You vary the biaxial strain in the (100) plane for CrP (Pnma) until its density of states near the Fermi level comes to 0.787 states/eV per atom within 0.004 states/eV per atom. The calculations run in VASP 6.6.1 with PBE. Only the settings -4.5, -3, -1.5 and 0 % are available for runs.

You start at 0 % and obtain 0.874 states/eV per atom. The first value is too high, and the setting behind it already lies at the edge of the range. The remaining candidates all lie on one side, and -3 % comes next. It yields 0.787 states/eV per atom. That meets the target within the tolerance. The search ends here, after two runs.